We search 12 crystals that contain aluminium for a density of 3.82 g/cm³ within 0.10 g/cm³, calculating each candidate separately with r2SCAN+D3(BJ) in VASP 6.6.1. The following table gives the known mean atomic mass for all candidates.

<table>
<tr><th>candidate</th><th>structure</th><th>mean atomic mass (u)</th></tr>
<tr><td>AlAs</td><td>zinc blende</td><td>50.95</td></tr>
<tr><td>Al4PN3</td><td>P-6m2</td><td>22.62</td></tr>
<tr><td>AlB4Sb2N3</td><td>Cm</td><td>35.58</td></tr>
<tr><td>AlIn2SbAs2</td><td>Cm</td><td>88.04</td></tr>
<tr><td>AlBN2</td><td>P-4m2</td><td>16.45</td></tr>
<tr><td>Al3InSe4</td><td>Cm</td><td>63.96</td></tr>
<tr><td>AlB3Sb4</td><td>C2/m</td><td>68.31</td></tr>
<tr><td>AlIn2Se3</td><td>P1</td><td>82.26</td></tr>
<tr><td>AlIn</td><td>zinc blende</td><td>70.90</td></tr>
<tr><td>ScAlCl6</td><td>R3</td><td>35.58</td></tr>
<tr><td>Al3SbAs2</td><td>Imm2</td><td>58.76</td></tr>
<tr><td>AlGa2Tl3Se3S3</td><td>Cm</td><td>92.72</td></tr>
</table>

Among crystals that contain aluminium, a higher mean atomic mass mostly goes with a higher density, according to earlier results. The search uses this to pick candidates.

The first candidate is Al3InSe4, with a density of 4.10 g/cm³.

That is too high, so the next candidate has a lower mean atomic mass: Al3SbAs2, at 58.76 u. It gives 3.97 g/cm³.

A linear estimate from the last two results places the target near a mean atomic mass of 52.76 u. The closest remaining candidate is AlAs, at 50.95 u, which yields 3.75 g/cm³.

This crystal reaches the target of 3.82 g/cm³ within the tolerance, and the search stops.